**Identifying a crystal of suitable volume per atom among crystals that contain molybdenum**

Among 12 crystals that contain molybdenum, the aim is to find one whose volume per atom equals 16.473 Å³ to within 0.100 Å³. Candidates are calculated one after another with PBE in GPAW 26.7.0. The mean atomic mass of each candidate is already known and is listed below.

```
candidate           structure  mean atomic mass (u)
BaMoO3       cubic perovskite                  56.3
W7Mo                     C2/m                 172.9
NbW2Mo                     Pm                 139.1
MoTeO6                 P4/mmm                  39.9
Nb2Mo2Si7Ge              P4mm                  53.9
FeMo3                   Fm-3m                  85.9
TaMo                     R-3m                 138.4
NbMo2               CdI2 type                  94.9
MoGe2                  I4/mmm                  80.4
VMoC                     P3m1                  53.0
W3MoO12                   R-3                  52.5
VMo3P4                   Pmm2                  57.8
```

The choice of candidates is guided by earlier results for crystals that contain molybdenum, in which a higher mean atomic mass mostly coincides with a larger volume per atom.

The search starts with VMo3P4, whose volume per atom comes out as 14.294 Å³. Too low a value calls for a higher mean atomic mass, so TaMo (138.4 u) follows. It gives 17.417 Å³. This result is too high, so the next candidate has a lower mean atomic mass: FeMo3, with 85.9 u. It gives 14.786 Å³. Because the result is too low, NbMo2 is calculated next. Its mean atomic mass of 94.9 u is higher, and it yields 16.419 Å³. This is the crystal that was looked for, and the search ends.